# The density of states near the Fermi level of ScAg2 (I4/mmm) as a function of thickness of a film with (110) faces

At which thickness of a film with (110) faces does the density of states near the Fermi level of ScAg2 (I4/mmm) come to 0.82 states/eV per atom, within 0.01 states/eV per atom? We answer this with PBE calculations in the unnamed plane-wave code. Calculations are available only at 5, 7.6, 10.1 and 12.6 Å.

At 10.1 Å, the first calculation yields 0.70 states/eV per atom.

With the value too low and only one point available, the direction is unclear. A second run at 5 Å gives 0.94 states/eV per atom.

The target lies between the results at 5 Å and 10.1 Å, so the next run is at 7.6 Å, which lies between them. It gives 0.82 states/eV per atom.

This result lies within the tolerance, which ends the search after three runs.

The runs described above are listed below in the order in which they were made.

```
thickness (Å)  DOS within 0.2 eV of the Fermi level (states/eV per atom)
10.1                                                                0.70
5                                                                   0.94
7.6                                                                 0.82
```